## A crystal with a chosen Young's modulus among crystals of space group I4/mmm

Using PET-MAD-S 1.6 in UPET 0.3.1, the Young's modulus was calculated for one candidate at a time, to find which of 12 crystals of space group I4/mmm reaches 412.55 GPa, within 10.00 GPa. Previous calculations already provide the volume per atom for all candidates. They are collected in the table.

| candidate | volume per atom (Å³) |
|---|---|
| Li4AgBr5 | 21.6 |
| Pb3Te2S | 32.4 |
| Zr2NbMo2C5 | 11.5 |
| Pt4Ru | 14.9 |
| ZnCdSn6Te8 | 30.9 |
| Sc3AlN4 | 10.6 |
| Zr2HfTi2N5 | 11.1 |
| BaRh2Sb2 | 25.2 |
| Li4AgCl5 | 18.3 |
| MoSi2 | 13.3 |
| Sc2AlN3 | 10.4 |
| Li4AgI5 | 27.3 |

For crystals of space group I4/mmm, previous calculations suggest a simple rule: where the volume per atom is larger, the Young's modulus is mostly lower. The next candidate is picked accordingly.

The first candidate is Li4AgI5, whose Young's modulus comes out at 37.78 GPa. Too low, so we looked for a smaller volume per atom. The choice is Sc2AlN3, whose volume per atom is 10.4 Å³, and the result is 407.49 GPa. So this is the crystal we were after, and no further candidates need checking.